The question here is which of the 9 crystals of space group R-3 that contain oxygen comes to a band gap of 2.9 eV, to within 0.1 eV. Calculations are done one candidate at a time, with PBE in Quantum ESPRESSO. Structures were taken as relaxed with PBEsol prior to the calculations reported here. The table below gives the known mean atomic mass for every candidate.

| candidate | mean atomic mass (u) |
|---|---|
| KNbO3 | 36.0 |
| Li2TaNbO6 | 38.4 |
| LiNbO3 | 29.6 |
| MgTiO3 | 24.0 |
| Sc3BiO6 | 44.0 |
| La2TiFeO6 | 47.8 |
| NaSbO3 | 38.5 |
| Ba2TaBiO6 | 76.1 |
| NaNbO3 | 32.8 |

For crystals of space group R-3 that contain oxygen, earlier results link a higher mean atomic mass to a smaller band gap in most cases, so candidates were chosen with this in mind. The search begins with MgTiO3, whose band gap comes out at 3.6 eV. Too high. Moving to a higher mean atomic mass, the search takes NaNbO3, at 32.8 u, which returns 4.2 eV. Against expectation, NaNbO3 took the result away from the target. Clearly more than mean atomic mass is involved. The search proceeds with the remaining candidates. With the result too high, the next choice is La2TiFeO6, which has a higher mean atomic mass (47.8 u). The calculation gives 0.0 eV. Taking the last two results as points on a straight line places the target at a mean atomic mass near 37.4 u. With 38.4 u, Li2TaNbO6 is the nearest remaining candidate. It gives 2.9 eV. This crystal is therefore the one sought, and the search ends here.